Goal: a lattice parameter a of 5.231 Å (tolerance 0.030 Å) for Al3GaO6 (R3), by adjusting the share of Al replaced by Sc. Method: SevenNet-0 in SevenNet 0.13.0. My runs are restricted to a fixed set of settings, namely 0, 33.3, 66.7 and 100 %.

The first run, at 66.7 %, gave 5.164 Å. The value is below the target. To find the direction, I tried 0 %, which gave 4.867 Å. Wrong direction. The run at 100 %, on the other side, gave 5.289 Å. This search stops without a setting that meets the tolerance. The target of 5.231 Å falls between the results of the adjacent settings 66.7 % and 100 %, and neither is close enough. The best available is 100 %, which gave 5.289 Å. A linear estimate between them places the target at about 85 %.